Search over biaxial strain in the (0001) plane for CoTe (NiAs type). Target in-plane stress: -3.26 GPa within 0.30 GPa. Each run is a PBE calculation in the unnamed plane-wave code. The available settings are -1.5, -0.75, +0.75 and +1.5 %. No others can be run.

The search starts at -0.75 %, which gives -1.62 GPa.

Current value: too high. Since more stretching needs more tensile stress, the search moves toward -1.5 %. The run at -1.5 % gives -3.30 GPa.

The value is within the tolerance. The target was -3.26 GPa. Runs made: two runs.

Interpolation between the runs puts exactly -3.26 GPa at about -1.482 %.